The aim of this part was to find the strain along [11-20] under uniaxial stress at which the density of ScTe (P6_3/mmc) reached 5.59 g/cm³, within 0.01 g/cm³. To answer this, calculations were run with r2SCAN in VASP. For this question, the available settings were -1.5, 0, +1.5 and +3 %, and each run used one of these values.

A first run was made at 0 %. It gave 5.62 g/cm³.

At this point the value was too high. From physics, stretching a crystal usually lowers its density. Following this, +1.5 % was run next and gave 5.59 g/cm³.

This was within the tolerance of the target, so the search ended.